**Which of the crystals of three elements has the effective hole mass we are after**

Among 13 crystals of three elements, I looked for one with an effective hole mass of 0.82 mₑ, within 0.06 mₑ, calculating one at a time with PBEsol in VASP.

From calculations done before, the band gap of each candidate is as follows:

| candidate | band gap (eV) |
|---|---|
| VAlS4 (I-4) | 0.648 |
| MnIn2F4 (I4/mmm) | 0.305 |
| KZnAs (P-6m2) | 0.296 |
| KAlSe2 (C2/c) | 2.645 |
| Zr3TiO8 (Pmm2) | 2.661 |
| CaBe2As2 (P-3m1) | 0.563 |
| RbLuTe2 (R-3m) | 1.161 |
| AlGa3H12 (R-3m) | 0.581 |
| TiGeO4 (Cmmm) | 1.214 |
| AlGa2Sb3 (Imm2) | 0.446 |
| YNbO4 (I-4m2) | 1.896 |
| SrCa2Se3 (P-3m1) | 1.896 |
| Mn2TeSe (C222) | 0.829 |

To choose, I relied on what earlier results show for crystals of three elements: where the band gap is larger, the effective hole mass is mostly larger too.

I started with AlGa3H12, which gave 0.43 mₑ.

Too low, so I picked Mn2TeSe, whose band gap of 0.829 eV is larger. Its result was 1.35 mₑ.

A straight line through the last two results puts the target at a band gap of about 0.686 eV. Of the candidates left, VAlS4 comes nearest (0.648 eV), and it gave 0.80 mₑ.

Since this is within the tolerance, this crystal is the answer, found after three runs.